**A screen of crystals of space group C2/m for a chosen lattice parameter a**

Among 8 crystals of space group C2/m, the workflow searches for one with a lattice parameter a of 10.41 Å within 0.20 Å. The lattice parameter a is obtained from HSE06+D3(BJ) calculations in the unnamed plane-wave code, one candidate at a time.

For all candidates, the mean atomic mass is available before the search begins. The values are as follows.

| candidate | mean atomic mass (u) |
|---|---|
| H4C9N2O | 10 |
| Ga2SeS4 | 50 |
| GaS | 51 |
| Nb2O5 | 38 |
| TeH4C9N2 | 17 |
| GaSe | 74 |
| Ga2Se2S3 | 56 |
| Ga2S5 | 43 |

The choice of candidates is guided by earlier results for crystals of space group C2/m: there, a higher mean atomic mass mostly comes with a larger lattice parameter a.

The first calculation is for Ga2SeS4. Its lattice parameter a comes out as 11.69 Å.

To bring the value down, the next candidate should have a lower mean atomic mass. The choice is Nb2O5, at 38 u, which gives 12.79 Å.

The calculation for Nb2O5 did not follow the rule of thumb and moved away from the target. This means the mean atomic mass does not account for everything, and further candidates are tried. Because the value is too high, the search turns to TeH4C9N2, which has a lower mean atomic mass (17 u). The calculation gives 11.25 Å.

Since the value is too high, a candidate with a lower mean atomic mass is chosen next. This is H4C9N2O, whose mean atomic mass is 10 u, and its result is 10.45 Å.

The search is complete after four runs, because this crystal matches the target within the tolerance.